For MgZnO2 (Pm), we look for the share of Zn replaced by Cd that brings the mean nearest-neighbour distance to 2.044 Å, within 0.003 Å. Each run uses MACE-MPA-0 in MACE 0.3.16. Here the calculations cover 0, 33.3, 66.7 and 100 % and no other settings.

We start at 0 % and get 1.992 Å. Starting at an end of the range, we get a value that is too low. That leaves one direction to search in. 33.3 % comes next and gives 2.009 Å.

We move in the right direction, just not far enough. Next comes 100 %, and it gives 2.044 Å. We now hit 2.044 Å within the tolerance, which finishes the search after three runs.

Below, the runs appear in the order we made them, each one as described above.

```
share replaced (%)  mean nearest-neighbour distance (Å)
0                                                 1.992
33.3                                              2.009
100                                               2.044
```